The aim is to find the biaxial strain in the (0001) plane at which the maximum zone-centre phonon frequency without LO shift of InN (wurtzite) reaches 575 cm⁻¹, within 2 cm⁻¹. This is determined from PBEsol calculations in VASP. No runs can be made at settings other than -1.5, 0, +1.5 and +3 %.

At +1.5 %, the first calculation gives 546 cm⁻¹. The result lies below the target. With only one run the trend is unknown, so +3 % is tried next and gives 532 cm⁻¹. A straight line through the last two runs reaches the target at about −1.6 %. The nearest available setting is −1.5 %, which gives 576 cm⁻¹. This run is within the tolerance. No further settings are tried.